### Which of the crystals that contain sulfur has the wanted maximum zone-centre phonon frequency without LO shift?

Consider 8 crystals that contain sulfur. Using PBE in VASP 6.6.1, we calculate the maximum zone-centre phonon frequency without LO shift candidate by candidate until one reaches 445 cm⁻¹ within 9 cm⁻¹. We start from what earlier calculations have already established, namely the mean nearest-neighbour distance of each candidate, given in the table that follows.

| candidate | structure | mean nearest-neighbour distance (Å) |
|---|---|---|
| NiPt3S4 | Pmmm | 2.2865 |
| LiGaS2 | P3m1 | 2.2997 |
| ZnCdSeS | Pmm2 | 2.4628 |
| LaYS3 | P3m1 | 2.7942 |
| KBiS2 | R-3m | 2.9587 |
| MoSO | half-Heusler | 2.3934 |
| BaSiSO6 | F-43m | 1.8770 |
| KNbSO2 | P4mm | 2.2067 |

For crystals that contain sulfur, earlier results indicate that mean nearest-neighbour distance and maximum zone-centre phonon frequency without LO shift mostly run against each other. A larger mean nearest-neighbour distance tends to mean a smaller value of maximum zone-centre phonon frequency without LO shift, and we let this steer the search.

The search opens with KNbSO2, whose maximum zone-centre phonon frequency without LO shift is 483 cm⁻¹. Since the result is too high, we choose LiGaS2, whose mean nearest-neighbour distance of 2.2997 Å is larger. The calculation gives 451 cm⁻¹. With this result the search ends, since the crystal matches the target of 445 cm⁻¹.